**Looking for the strain along [001] under uniaxial stress that gives Mo (bcc) the wanted uniaxial stress**

We want the uniaxial stress of Mo (bcc) at 4.53 GPa, within 1.00 GPa, and need the strain along [001] under uniaxial stress that gets us there. Method: AM05, program: VASP 6.6.1. The available settings are limited to -2.4, -1.2, +1.2 and +2.4 %, and the answer must be sought among these.

Starting point +2.4 %, result 9.67 GPa. The value so far is too high. Since more stretching needs more tensile stress, the next run uses -1.2 %, which gives -5.40 GPa. The linear estimate says about +1.2 %. We ran the nearest available setting, +1.2 %, and got 5.06 GPa. That is within the tolerance, so the search stops here after three runs.